Our aim was to find a candidate among 11 crystals that contain sodium with a bulk modulus within 5 GPa of 29 GPa. The calculations were done one crystal at a time in SevenNet with SevenNet-0.

Earlier calculations give us the mean nearest-neighbour distance of each candidate, listed in the following table.

| candidate | structure | mean nearest-neighbour distance (Å) |
|---|---|---|
| NaAlTe2 | P3m1 | 2.69 |
| NaLi7HfO6 | P1 | 1.97 |
| K2Na5AgSe4 | Cm | 2.92 |
| Na2Ag2TeSe | P4/nmm | 2.92 |
| NaFeAsO4 | Pnma | 1.86 |
| NaAgSn | P6_3/mmc | 2.96 |
| Na2V3MnO8 | R3 | 1.96 |
| NaNb2AgO6 | R3 | 2.02 |
| Na3Ta2AgSb2O12 | R3 | 2.08 |
| Na3InO2 | Pmmm | 2.29 |
| Na2NbSbO6 | Fm-3m | 2.16 |

To pick candidates, we used a trend from earlier results for crystals that contain sodium. There, a larger mean nearest-neighbour distance mostly comes with a lower bulk modulus.

For NaLi7HfO6, our first candidate, we get a bulk modulus of 73 GPa. The result is too high. Na3InO2, with a mean nearest-neighbour distance of 2.29 Å, is a candidate with a larger mean nearest-neighbour distance, and it gives 33 GPa. That is close enough, so this is the one.